We seek the share of Ge replaced by Si at which Ge3Sn (P3m1) has a lattice parameter a of 4.200 Å, to within 0.008 Å, and we use PBE in ABINIT 10.8.3 to find it. The setting must come from the list 0, 16.7, 66.7, 83.3 and 100 %, as these are the only values at which a run is possible.

We begin at 100 % and obtain 4.066 Å. An extreme setting starts the search, and its result falls short of the target. This leaves candidates on one side only. Among them, 83.3 % comes next and gives 4.094 Å. A linear estimate from the last two runs places the target near 20 %. We run at 16.7 %, the closest available setting, and obtain 4.199 Å. The result is close enough to the target of 4.200 Å, so no further run is needed.